Goal: an effective electron mass of 0.8 mₑ, within 0.1 mₑ. Candidates: 11 crystals of space group I-4. Method: PBEsol in GPAW 26.7.0, one candidate per run.

The table below gives the band gap for each candidate. The values come from earlier calculations.

\begin{tabular}{lr}
\hline
candidate & band gap (eV) \\
\hline
Cd2SiSnP4 & 1.2 \\
SiGeS4 & 2.3 \\
ZnHgSiS4 & 1.6 \\
SiSnS4 & 2.1 \\
Si4PbC5 & 1.8 \\
Ca2WTeO8 & 2.9 \\
Be2SiGeAs4 & 0.5 \\
MgCuAgSiS4 & 1.4 \\
Al2HgS4 & 2.2 \\
SiPbS4 & 0.9 \\
BaCaWMoO8 & 3.7 \\
\hline
\end{tabular}

We choose by band gap. For crystals of space group I-4, a larger band gap has mostly gone with a larger effective electron mass. BaCaWMoO8 is calculated first. Its effective electron mass is 2.3 mₑ. That is too high. So a crystal with a smaller band gap is next: ZnHgSiS4, with 1.6 eV. It gives 0.2 mₑ. A straight line through the last two results puts the target at a band gap of about 2.2 eV. Of those left, Al2HgS4 comes nearest, with 2.2 eV. It gives 0.2 mₑ. The value is too low. A larger band gap should help, so we try Ca2WTeO8 (2.9 eV). It gives 1.1 mₑ. Too high. Next is SiGeS4, whose band gap is smaller (2.3 eV). The result is 0.8 mₑ. This crystal fits. The search stops here.